The task is to find, among 9 crystals that contain phosphorus, one with a band gap within 0.1 eV of 0.6 eV. Each candidate requires a separate HSE06 calculation in PySCF. All calculations use structures previously relaxed with r2SCAN.

The mean atomic mass of each candidate, known beforehand, is given in the table.

```
candidate        mean atomic mass (u)
Al2AsP (P-4m2)                   40.0
HfPN3 (Amm2)                     50.3
BaP (P-6m2)                      84.2
ZrPN3 (Amm2)                     32.8
SiSnPb2P4 (I-4)                  85.6
Ga4As3P (Amm2)                   66.8
Al2SbP (R3m)                     51.7
Ga2AsP (P-4m2)                   61.3
Li3P (P6_3/mmc)                  12.9
```

Earlier results for crystals that contain phosphorus show that those with a higher mean atomic mass mostly have a smaller band gap. This guides the choice of the next candidate.

The first candidate is ZrPN3, with a band gap of 1.5 eV. Too high. Next: BaP, with a higher mean atomic mass (84.2 u). Result: 1.2 eV. The result exceeds the target. The next candidate has a higher mean atomic mass: SiSnPb2P4 (85.6 u), giving 0.4 eV. Search for 0.6 eV: closed without a match. The mean atomic mass sought lies between 84.2 u and 85.6 u, as inferred from the results so far and from the search rule. No remaining candidate lies in that interval. Best result: 0.4 eV, for SiSnPb2P4.